To find the share of Cu replaced by Ag that brings the lattice parameter c of CuSn (NiAs type) to 5.372 Å within 0.030 Å, a series of r2SCAN+SOC calculations was run in the unnamed code. Calculations are, however, available only at 0, 33.3, 66.7, 83.3 and 100 %, so the answer must be drawn from these settings alone.

Starting at 83.3 %, one obtains 5.521 Å.

The result lies above the target, but one run cannot indicate the direction to move. A second run at 33.3 % gives 5.191 Å.

On a linear estimate, the target should be met at approximately 61 %. The closest setting on offer is 66.7 %, and there the result is 5.376 Å.

This falls within the tolerance, and the search concludes after three runs.